Among 10 films that contain selenium, we look for an electron affinity of 3.549 eV, within 0.060 eV. The electron affinity of each candidate is calculated in turn, with HSE06@PBE in GPAW 26.7.0. Keep in mind that the structures were not relaxed with the same method: the relaxation was done with PBEsol. From earlier calculations we already know the band gap of every candidate. These values are collected in the following table.

```
candidate,crystal structure,film,band gap (eV)
CdSe(10-10),wurtzite,7.4 Å,2.127
BiSbSe3(010),Cc,11.2 Å,1.486
Ga2SeS(100),Pmn2_1,5.6 Å,0.984
Pb3TeSeS(100),I4mm,8.7 Å,1.160
In2CdSe4(101),I-42m,5.2 Å,2.164
La2SeO2(11-20),P-3m1,6.1 Å,3.046
MgZn3Se2S2(11-20),P3m1,9.8 Å,3.305
SnPbSeS(11-20),R3m,4.2 Å,1.883
Zn5Te4Se(100),I-4,9.5 Å,2.169
SnPbTeSe(11-20),R3m,6.6 Å,0.688
```

Earlier results for films that contain selenium show that those with a larger band gap mostly have a smaller electron affinity. We use this to guide the choice.

Our first calculation is for In2CdSe4(101), with a result of 4.590 eV. The result is above the target, so the next candidate should have a larger band gap. We take La2SeO2(11-20), whose band gap is 3.046 eV, and get 1.499 eV. A straight line through the last two results puts the target at a band gap of about 2.461 eV. Of the candidates left, Zn5Te4Se(100) comes nearest, with 2.169 eV, and it gives 3.578 eV. So this crystal fits the target within the tolerance, and we stop here.